Among 10 crystals that contain vanadium, which one has a volume per atom of 9.0 Å³? The tolerance is 0.4 Å³. Candidates are calculated one after another with PBEsol in VASP 6.6.1.

The known mean atomic mass of each candidate is given in the following table.

| candidate | mean atomic mass (u) |
|---|---|
| VGaO3 (R3c) | 33.73 |
| Hf2TiV2N5 (Immm) | 57.68 |
| Nb5V2C3N4 (Imm2) | 47.03 |
| V2Se5 (I4/mmm) | 70.96 |
| TiVN2 (C2/m) | 31.71 |
| TaNbVN3 (P3) | 61.14 |
| VC (WC type) | 31.48 |
| VAg8 (I4/mmm) | 101.54 |
| VAlC2 (P3m1) | 25.49 |
| SrVNiAs2 (I-4m2) | 69.42 |

Earlier results for crystals that contain vanadium show that those with a higher mean atomic mass mostly have a larger volume per atom. This trend guides the choice of candidates.

1. The calculation for TaNbVN3 comes first. It yields 10.6 Å³.
2. The value is above the target. The next candidate needs a lower mean atomic mass. Hf2TiV2N5 has 57.68 u and gives 9.9 Å³.
3. This is too high. A crystal with a lower mean atomic mass is next: Nb5V2C3N4, with 47.03 u. It gives 10.2 Å³.
4. The result for Nb5V2C3N4 moved away from the target, against the rule of thumb. So mean atomic mass is not all that counts. Since the value is too high, we look for a lower mean atomic mass. VGaO3, at 33.73 u, gives 9.9 Å³.
5. The result exceeds the target. So we choose TiVN2, whose mean atomic mass is lower at 31.71 u. Its result is 8.9 Å³.

This is the crystal that was looked for. No further candidates need to be checked.